### Searching lanthanum-doped crystals that contain oxygen for a target change in volume per atom

Goal: find among 16 lanthanum-doped crystals that contain oxygen one with a change in volume per atom of 1.766 % within 0.300 %. Candidates are calculated one after another using PBEsol in Quantum ESPRESSO. Earlier calculations give the distance to the site's neighbours for every candidate. These values are listed here.

```
candidate   crystal structure                      defect  mean distance to neighbours (Å)
MgCd3O4                  Amm2  La-doped, cell of 32 atoms                           2.2840
YNbO4                    P2_1  La-doped, cell of 24 atoms                           2.4143
ZrO2                 P4_2/nmc  La-doped, cell of 24 atoms                           2.3827
Ba2SiO4                  Pnma  La-doped, cell of 28 atoms                           2.4206
Sr4As2O                I4/mmm  La-doped, cell of 35 atoms                           2.7029
Sr2ZrTiO6                I4/m  La-doped, cell of 30 atoms                           2.7962
ZrHf2TiO8                 I-4  La-doped, cell of 48 atoms                           2.3403
Ba2H3NO6                P-62m  La-doped, cell of 24 atoms                           2.7069
Ba3SrNb2O9              P-3m1  La-doped, cell of 30 atoms                           2.8401
Mg2ZrO4                  Imma  La-doped, cell of 28 atoms                           2.3077
Ba4Nb2O9               P6_3/m  La-doped, cell of 30 atoms                           2.3654
Hf3TiO8                 P-43m  La-doped, cell of 48 atoms                           2.2094
Sr2ZrHfO6                I4/m  La-doped, cell of 30 atoms                           2.6798
BaAlBO3F2               P-62c  La-doped, cell of 48 atoms                           2.8075
Ba2ZrSnO6              P4/mmm  La-doped, cell of 40 atoms                           2.2575
ZrHfO4                   Cmmm  La-doped, cell of 24 atoms                           2.3262
```

Earlier results for lanthanum-doped crystals that contain oxygen show a trend. Those with a larger distance to the site's neighbours mostly have a smaller change in volume per atom. This guides the choice of the next candidate.

Starting candidate: La-doped Ba2ZrSnO6, with 3.728 %. Too high. So the next pick has a larger distance to the site's neighbours. La-doped ZrO2, with 2.3827 Å, gives 4.850 %. La-doped ZrO2 went the wrong way. So the distance to the site's neighbours alone does not decide the result. The search continues. Since the result is too high, the next candidate has a larger distance to the site's neighbours. This is La-doped Sr2ZrHfO6, at 2.6798 Å, and it gives 0.088 %. Too low. So the next pick has a smaller distance to the site's neighbours. La-doped Ba2SiO4, with 2.4206 Å, gives -0.339 %. The rule of thumb fails for La-doped Ba2SiO4. Other factors besides the distance to the site's neighbours matter. The search continues. As the result is below the target, the next candidate should have a smaller distance to the site's neighbours. La-doped YNbO4, at 2.4143 Å, comes out at 1.614 %. This crystal fits. The search is complete after five runs.